Here is the question. Which of these 9 sheets that contain sulfur has an electron affinity of 4.298 eV, within 0.070 eV? We calculate the electron affinity one candidate at a time, with MS2 in GPAW. All structures had already been relaxed with PBEsol. The values here were calculated on those structures.

Earlier calculations already give the band gap for each candidate. The table shows them.

| candidate | band gap (eV) |
|---|---|
| Zr4Se3S5 | 0.96 |
| ZrHf3Se7S | 0.64 |
| ZrSeS | 0.91 |
| HfVS4 | 0.00 |
| WMoS4 | 1.84 |
| HfSeS | 0.92 |
| ZrSnS4 | 0.68 |
| Hf3SnSe7S | 0.44 |
| Hf4Se3S5 | 1.01 |

Here is a rule of thumb for sheets that contain sulfur. When the band gap is larger, the electron affinity is mostly smaller. Earlier results support this, and we use it to choose.

We calculate Hf3SnSe7S first and get 5.482 eV.

That is too high. So we want a crystal whose band gap is larger. We take Hf4Se3S5, with a band gap of 1.01 eV. It gives 5.118 eV.

Too high. We move to WMoS4, whose band gap is larger at 1.84 eV. That gives 4.121 eV.

Let me write down the range: 1.01 eV to 1.84 eV. That is where the band gap of the crystal we want should fall, given the rule and the results so far. Next to it go the untried candidates. None of them fits inside the range. The search closes after three runs, with WMoS4 nearest at 4.121 eV.